Which of 8 crystals of space group P4_32_12 has a band gap on the k-point mesh of 1.61 eV, within 0.04 eV? To answer this, candidates are calculated one after another using PBE+U in VASP 6.6.1. Gaps under 0.1 eV are given as zero. The candidates and their volume per atom, as obtained in earlier calculations, are tabulated below.

```json
[
  {"candidate": "Tl2Co2O3", "volume per atom (Å³)": 16.0},
  {"candidate": "Li2Co2O3", "volume per atom (Å³)": 10.6},
  {"candidate": "Li2Fe2O3", "volume per atom (Å³)": 11.1},
  {"candidate": "Na2Mn2O3", "volume per atom (Å³)": 14.2},
  {"candidate": "Mn2Tl2O3", "volume per atom (Å³)": 17.5},
  {"candidate": "Ba2EuGe2", "volume per atom (Å³)": 33.2},
  {"candidate": "K2Ni2O3", "volume per atom (Å³)": 15.2},
  {"candidate": "Mn2Ag2O3", "volume per atom (Å³)": 16.0}
]
```

In earlier work on crystals of space group P4_32_12, those with a larger volume per atom were mostly found to have a smaller band gap on the k-point mesh. Candidates are picked with this in mind.

First to be calculated is Mn2Tl2O3, with a band gap on the k-point mesh of 1.03 eV. The result lies below the target. The next choice, Li2Co2O3, has a smaller volume per atom of 10.6 Å³ and gives 1.65 eV. This meets the target of 1.61 eV to within tolerance, and the search among the crystals ends.